# Searching crystals of space group R3m for a target minimum optical phonon frequency

Which of 10 crystals of space group R3m reaches a minimum optical phonon frequency of 68 cm⁻¹, to within 2 cm⁻¹? Candidates are calculated in turn with PBEsol in VASP. Earlier calculations provide the bulk modulus of all candidates, as summarized below.

```json
[
  {"candidate": "AlCdSbSe", "bulk modulus (GPa)": 52.0},
  {"candidate": "Mg2Zn3Se2S3", "bulk modulus (GPa)": 63.5},
  {"candidate": "Ga2In3As3P2", "bulk modulus (GPa)": 64.4},
  {"candidate": "Al2GaIn2P5", "bulk modulus (GPa)": 76.9},
  {"candidate": "Zn2HgS3", "bulk modulus (GPa)": 69.9},
  {"candidate": "TlCdSbS", "bulk modulus (GPa)": 43.8},
  {"candidate": "Mg2PCl", "bulk modulus (GPa)": 33.0},
  {"candidate": "InBAsP", "bulk modulus (GPa)": 82.0},
  {"candidate": "Al4P3N", "bulk modulus (GPa)": 97.7},
  {"candidate": "In5SbP4", "bulk modulus (GPa)": 59.4}
]
```

Among crystals of space group R3m, a higher bulk modulus mostly goes with a higher minimum optical phonon frequency, according to earlier results. The search uses this trend to pick the next candidate.

1. The first candidate is Zn2HgS3, with a minimum optical phonon frequency of 34 cm⁻¹.
2. With the result below the target, the search moves to a higher bulk modulus and takes InBAsP (82.0 GPa), which gives 69 cm⁻¹.

This crystal is the one sought, which ends the search after two runs.